## Finding the thickness of a film with (0001) faces that gives TaGe2 (P6_222) a chosen work function

For TaGe2 (P6_222), we search for the thickness of a film with (0001) faces that brings the work function to 4.205 eV, allowing a deviation of 0.004 eV. All runs use AM05 in SIESTA. The crystal structures used here had been relaxed beforehand with PBEsol. Only the following settings are available for runs: 4.5, 6.7, 9 and 11.2 Å.

At 4.5 Å, the starting point, the result is 4.094 eV.

An initial calculation at the limit of the range gave a value below the target. Only settings in one direction are therefore left, and 9 Å follows with 4.204 eV.

We have reached the target of 4.205 eV within the tolerance, which ends the search.